This search looks for the biaxial strain in the (001) plane at which the in-plane stress of HfSiSn2O8 (Pmmm) equals −5.3 GPa within 1.0 GPa. Each run is a SevenNet-0 calculation in SevenNet 0.13.0. Runs are possible at -2, -1, +1 and +2 %, and at no settings outside this list.

The first run, at +1 %, gives 5.3 GPa. So far the result has been too high. More stretching needs more tensile stress, which is why I chose −2 % for the next run. The result was −12.5 GPa.

A linear estimate from the last two runs puts the target near −0.8 %, so I run at −1 %, the closest setting available. It gives −5.9 GPa. That is within the tolerance, so the search stops here.